Which biaxial strain in the (001) plane gives CsRbSiI5Br (Imm2) a minimum direct gap of 0.428 eV within 0.003 eV? Calculations with PBE in GPAW answer this. The calculations start from structures that had already been relaxed with r2SCAN. Runs are restricted to 0, +0.8, +1.6 and +2.4 %, with no intermediate settings possible.

At 0 %, the first calculation yields 0.312 eV. At the end of the range, the first run fell short of the target. That leaves the settings on one side only. With +1.6 %, the result is 0.420 eV.

The change was in the right direction but too small, so the next run is at +2.4 %. It gives 0.427 eV. The tolerance is met, and the search concludes.